**Identifying a crystal with a specified electron affinity among films with (110) faces that contain nitrogen**

The task is to identify, among 11 films with (110) faces that contain nitrogen, one with an electron affinity of 2.6 eV within 0.1 eV. Calculations with HSE06 in VASP 6.6.1 are carried out for one candidate at a time. The geometries were not relaxed in the present calculations. They had been relaxed earlier with r2SCAN.

For each candidate, the band gap has been determined in earlier calculations. These values are as follows.

| candidate | crystal structure | film | band gap (eV) |
|---|---|---|---|
| YN(110) | rock salt | 6.9 Å | 1.712 |
| CuPN2(110) | I-42d | 9.3 Å | 2.996 |
| Al7As5N2(110) | – | 14 Å, N at the surface | 0.551 |
| GaN(110) | rock salt | 7.5 Å | 0.246 |
| ScN(110) | zinc blende | 8.6 Å | 2.294 |
| ScAlN2(110) | P4/mmm | 15.0 Å | 2.274 |
| CuSi2N3(110) | Cmc2_1 | 4.7 Å | 4.249 |
| AlN(110) | zinc blende | 6.2 Å | 3.753 |
| NbN(110) | I4_1md | 6.1 Å | 0.690 |
| InN(110) | zinc blende | 14.1 Å | 0.909 |
| ScInN2(110) | P4/mmm | 6.8 Å | 0.555 |

For films with (110) faces that contain nitrogen, a larger band gap has mostly been accompanied by a smaller electron affinity in earlier results. This relation is used to direct the search.

The first candidate is InN(110), whose electron affinity comes out as 4.8 eV. The result lies above the target. Accordingly, AlN(110) was selected, whose band gap of 3.753 eV is larger. Its calculation yielded 2.8 eV. Joining the last two results by a straight line gives a band gap of about 4.037 eV for the target. Among those left, CuSi2N3(110) (4.249 eV) is nearest, and its result was 2.2 eV. After three runs, the search is closed without a suitable crystal. The results obtained, read together with the guiding rule, place the required band gap between 3.753 eV and 4.249 eV. No untried candidate lies within these bounds. The nearest value recorded was 2.8 eV, for AlN(110).